The search covers 14 crystals that contain scandium. The goal is a density within 0.300 g/cm³ of 4.277 g/cm³, computed with optB88-vdW in CP2K 2026.2 for one candidate after another. The table lists the known mean atomic mass of every candidate.

| candidate | structure | mean atomic mass (u) |
|---|---|---|
| ScB3N4 | Imm2 | 16.7 |
| ScCuAsCl | R3m | 54.7 |
| YSc2N3 | Immm | 36.8 |
| ScAuSn | half-Heusler | 120.2 |
| CaLuScTe2Se2 | P2/m | 96.2 |
| ScGaO3 | R3 | 32.5 |
| Sc2Ge2Te5 | P-3m1 | 97.0 |
| ScHfV2W2 | Imm2 | 115.5 |
| ScNbPS2 | R3m | 46.6 |
| YSc2AlN4 | Pmmm | 32.7 |
| ScPt | CsCl type | 120.0 |
| YScAlN3 | P3m1 | 33.8 |
| LiScI2N2 | P2_1/c | 55.6 |
| YScAl2N4 | P2/m | 30.5 |

In earlier results on crystals that contain scandium, the density was mostly higher for those with a higher mean atomic mass. This trend guides the choice. YScAlN3 is calculated first and gives 4.864 g/cm³. To bring the value down, the next choice has a lower mean atomic mass: YScAl2N4, with 30.5 u, giving 4.691 g/cm³. The result lies above the target. A crystal with a lower mean atomic mass comes next, ScB3N4 (16.7 u), and gives 2.584 g/cm³. The search ends without a match. Based on the results so far and the rule guiding the search, the wanted crystal should have a mean atomic mass between 16.7 u and 30.5 u, but none of the untried candidates falls in that range. The closest result was that of YScAl2N4, at 4.691 g/cm³.